Pressure and the elastic constant C44 of ZrB2 (P6/mmm): locating a target value

Exercise: at which pressure does the elastic constant C44 of ZrB2 (P6/mmm) reach 282 GPa, within 2 GPa? We answer this with calculations using PBEsol in Quantum ESPRESSO. Only the following settings can be computed: 0, 2.5, 5, 7.5 and 10 GPa.

Start with 0 GPa. The calculation returns 267 GPa.
Step 2. The value from the first run is too low. That run used an end setting, so all remaining settings lie on one side of it. We take 5 GPa next. The result is 282 GPa.
That is within the tolerance, and no further run is needed.